Calculations with CHGNet 0.3.0 in the chgnet package are used to identify, among 15 crystals that contain gallium, a crystal with a mean nearest-neighbour distance of 2.379 Å, within 0.040 Å. Candidates are taken one at a time.

The candidates and their known mean atomic mass are listed below.

| candidate | mean atomic mass (u) |
|---|---|
| Ga2Cu (P4/mmm) | 67.7 |
| SrGa2Se4 (Cccm) | 77.6 |
| GaInN2 (R3m) | 53.1 |
| GaPt3 (Cu3Au type) | 163.7 |
| Al5GaSb2As4 (P1) | 62.3 |
| GaAl3N4 (Pmn2_1) | 25.8 |
| VGaO4 (Cmmm) | 30.8 |
| AlGa2P3 (Cm) | 43.2 |
| ScGaBi2O6 (R3) | 62.9 |
| Sc3GaO6 (R3) | 30.1 |
| GaAlP2 (Pmc2_1) | 39.7 |
| Y4Sc2GaInN8 (Cm) | 46.4 |
| ScGa (CsCl type) | 57.3 |
| V4GaS8 (F-43m) | 40.8 |
| GaAlAs2 (P-4m2) | 61.6 |

Previous results for crystals that contain gallium show mean atomic mass and mean nearest-neighbour distance rising together in most cases, those with a higher mean atomic mass having a larger mean nearest-neighbour distance. This was used to direct the search.

Al5GaSb2As4 is calculated first and gives 2.514 Å.

To lower the result, a candidate with a lower mean atomic mass is selected: AlGa2P3 (43.2 u), giving 2.379 Å.

Its value lies within the tolerance, and it is thus the crystal sought.